Calculations with PBEsol in GPAW were used to find the strain along [001] under uniaxial stress at which Si2GeO6 (C2) has a uniaxial stress of 0.68 GPa, within 0.10 GPa. The settings at which runs are possible are limited to -1.6, -0.8, +0.8 and +1.6 %.

At -1.6 %, the first run gave -1.51 GPa. The run so far gave a value that is too low, and more stretching needs more tensile stress. This points towards +0.8 %, which was run next and gave 0.74 GPa. The search was finished after two runs: at +0.8 %, 0.74 GPa was obtained, which meets the target of 0.68 GPa.